Screening films with (10-10) faces that contain tellurium for a set work function

The task: find, among 8 films with (10-10) faces that contain tellurium, a crystal whose work function comes within 0.03 eV of 4.70 eV. VASP computes one candidate after the other with PBEsol. The table below shows the mean nearest-neighbour distance of every candidate, taken from earlier calculations.

| candidate | crystal structure | film | mean nearest-neighbour distance (Å) |
|---|---|---|---|
| Ni3Te2Se(10-10) | – | 10 Å, Se at the surface | 2.534 |
| LiSbTe2(10-10) | P-3m1 | 3.7 Å | 2.919 |
| Ni4Te3S(10-10) | – | 14 Å, S at the surface | 2.531 |
| ZnNiTe2(10-10) | P-3m1 | 7.3 Å | 2.626 |
| LuTe(10-10) | NiAs type | 10.4 Å | 2.919 |
| NiTe(10-10) | NiAs type | 10.3 Å | 2.567 |
| PtTe(10-10) | NiAs type | 3.7 Å | 2.722 |
| Pd3Te4S2(10-10) | – | 10 Å, S at the surface | 2.547 |

The search draws on a trend in earlier results for films with (10-10) faces that contain tellurium. Those with a larger mean nearest-neighbour distance mostly show a smaller work function.

We begin with Pd3Te4S2(10-10), which gives 5.46 eV.

Since the value lies above the target, we choose PtTe(10-10) for its larger mean nearest-neighbour distance, 2.722 Å. Its result is 4.63 eV.

To raise the value, we try ZnNiTe2(10-10), with a mean nearest-neighbour distance of 2.626 Å, which is smaller. It returns 4.73 eV.

That matches the target of 4.70 eV, and the search ends after three runs.